Looking among crystals that contain carbon for a set elastic constant C44

Which of 12 crystals that contain carbon has an elastic constant C44 of 116.45 GPa, to within 5.00 GPa? The elastic constant C44 is calculated with PET-OMat-S in UPET, one candidate at a time.

Earlier calculations give the formation energy of each candidate, as listed below.

| candidate | formation energy (eV/atom) |
|---|---|
| ZrNb2CN2 (I4/mmm) | -1.00 |
| CrMoC2 (P4/mmm) | 0.13 |
| Mn4C (Pm-3m) | -0.05 |
| HfMo2CN2 (P3m1) | -0.56 |
| Ti2TaC2N (P-3m1) | -1.14 |
| Si2SnC3 (P6_3mc) | 0.23 |
| SnC4 (R3m) | 1.31 |
| Nb4CrC2N3 (P-6m2) | -0.71 |
| Cr6AlSiC4 (P-6m2) | -0.12 |
| TiAlC2 (R-3m) | -0.11 |
| Ti2WSiC4 (P3m1) | 0.04 |
| Ta2W3CN4 (P-6m2) | -0.47 |

Earlier results for crystals that contain carbon show that those with a higher formation energy mostly have a lower elastic constant C44. This guides the choice here, though the rule is drawn from crystals that contain carbon only.

1. Starting with TiAlC2, the result is 78.11 GPa.
2. Since the value is too low, HfMo2CN2 is chosen for its lower formation energy of -0.56 eV/atom. Its result is 59.62 GPa.
3. Against the rule of thumb, HfMo2CN2 ends up further from the target. Clearly formation energy is not the only factor. The search goes on. Since the value is too low, ZrNb2CN2 is chosen for its lower formation energy of -1.00 eV/atom. Its result is 113.89 GPa.

That result meets the target of 116.45 GPa, and the search stops after three runs.